Question: at which biaxial strain in the (0001) plane does the Fermi velocity of RuMo (WC type) reach 5.4 ×10⁵ m/s, within 0.1 ×10⁵ m/s? Calculations with LDA in SIESTA are used to answer it. Only the settings -0.8, 0, +0.8 and +1.6 % are accessible to the calculations.

The search starts at 0 %, which gives 5.2 ×10⁵ m/s. The result falls short of the target, and one run gives no direction. The second run, at −0.8 %, yields 5.5 ×10⁵ m/s. The result matches 5.4 ×10⁵ m/s within the tolerance. The search ends here.